The question was at which strain along [001] under uniaxial stress the mean nearest-neighbour distance of Si3Ge (Cm) reaches 2.3681 Å, to within 0.0006 Å. I've tried to answer it with MACE-MPA-0 calculations in MACE. The set-up only allows runs at -2, -1, 0, +1 and +2 %, so I can't check any intermediate values.

A first calculation at 0 % came out at 2.3656 Å. So far the value had come out too low. As stretching a crystal usually moves its atoms apart, the sensible next step was +1 %, and that run gave 2.3682 Å. That falls within the tolerance, so no further runs were needed.